For Co3RuSi8 (Cmmm), I look for the biaxial strain in the (001) plane at which the density comes to 5.275 g/cm³, within 0.006 g/cm³, using MACE-MPA-0 in MACE 0.3.16. The available runs cover -2.25, -1.5, -0.75 and 0 %, with nothing in between.

At 0 %, the first run comes out at 5.160 g/cm³. The value so far is too low. Since stretching a crystal usually lowers its density, I move to -0.75 %, which gives 5.196 g/cm³.

From the last two runs, a linear estimate gives about -2.40 %. The nearest available setting is -2.25 %, and there I get 5.272 g/cm³. That is within the tolerance, and the search stops here.